# Search for a chosen effective hole mass among crystals of space group Imm2

Which of 12 crystals of space group Imm2 has an effective hole mass of 0.54 mₑ, within 0.04 mₑ? The effective hole mass is calculated for one candidate at a time, with PBE in CP2K. Earlier calculations provide the band gap of all candidates. They are collected in the table below.

| candidate | band gap (eV) |
|---|---|
| Zn3Hg2SeS4 | 0.4 |
| Cd3TeSeS | 0.4 |
| ZrHfTi2Pb4O12 | 2.3 |
| Ga4InP5 | 1.1 |
| AlGaInN3 | 1.0 |
| ScAlGaN3 | 1.6 |
| Zn5Te2SeS2 | 1.0 |
| Zn7Te2Se2S3 | 0.8 |
| Zn3Cd4Se7 | 0.6 |
| ZrAl2PbO6 | 2.4 |
| CaMgTi2O6 | 2.3 |
| YAlGaN3 | 1.4 |

In crystals of space group Imm2, the band gap and the effective hole mass mostly rise together, as earlier results show. Those with a larger band gap thus tend to have a larger effective hole mass. This guided the search.

The search starts with ZrAl2PbO6. The result is 1.22 mₑ. This is too high. A crystal with a smaller band gap is next. This is AlGaInN3, with a band gap of 1.0 eV. It gives 0.34 mₑ. A straight line through the two latest results points to a band gap near 1.3 eV. YAlGaN3 has a band gap of 1.4 eV, the closest among those left. The result is 0.42 mₑ. The result is too low. The next crystal, ScAlGaN3, has a larger band gap of 1.6 eV. It yields 0.49 mₑ. This is too low. A crystal with a larger band gap is next. This is ZrHfTi2Pb4O12, with a band gap of 2.3 eV. It gives 0.56 mₑ. The crystal meets the condition. The search took five runs.